### Finding the share of Si replaced by Ge at which SiO2 (P6_322) reaches a target density

To find the share of Si replaced by Ge that gives SiO2 (P6_322) a density of 2.34 g/cm³ (within 0.06 g/cm³), I ran a series of PBE calculations in VASP 6.6.1. Of all the settings one might want, only 0, 25, 50, 75 and 100 % can actually be computed.

I started at 75 %, which gives 2.94 g/cm³.
Too high so far. To see which way the value moves, a second run at 25 % is needed, and it gives 2.37 g/cm³.
That counts as a match for the target, and the search is finished after two runs.